Finding a crystal with the wanted band gap among crystals that contain indium

The aim is to find, among 10 crystals that contain indium, one whose band gap is 0.598 eV to within 0.070 eV. Each candidate is calculated in turn with GLLB-SC, using GPAW. Before these calculations, all structures were relaxed with r2SCAN. For every candidate, the mean atomic mass is known in advance. Here they are:

| candidate | structure | mean atomic mass (u) |
|---|---|---|
| AlInSbP | R3m | 73.6 |
| Al3InAs4 | Pm | 61.9 |
| AlIn3P4 | Cm | 61.9 |
| Ga2InAs2P | Imm2 | 72.5 |
| Al3GaIn2As3P3 | Cm | 58.2 |
| AlIn2P3 | Imm2 | 58.3 |
| Sr2VInO6 | Fm-3m | 43.7 |
| InAgSe2 | I-42d | 95.2 |
| AlIn3AsP3 | P3m1 | 67.4 |
| YScIn2N4 | Cm | 52.4 |

In earlier results for crystals that contain indium, the ones whose mean atomic mass is higher mostly have a band gap that is smaller, so the mean atomic mass is a useful guide here.

1. First up is Al3GaIn2As3P3, with a band gap of 2.320 eV.
2. The result is too high, so the next mean atomic mass should be higher. InAgSe2 has 95.2 u. It gives 0.619 eV.

That fits the target of 0.598 eV, so this crystal is the answer.